For ZnAlGaS4 (I-4), I'm looking for the pressure that gives a density of 3.33 g/cm³ ± 0.01 g/cm³, using r2SCAN in VASP. Calculations were possible at 0, 0.5, 1 and 2 GPa, and at no other settings.

At 1 GPa the result is 3.36 g/cm³. The value so far is too high. Since pressure raises the density, the next run goes to 0.5 GPa, which gives 3.33 g/cm³. This one is inside the tolerance, and the search ends with two runs.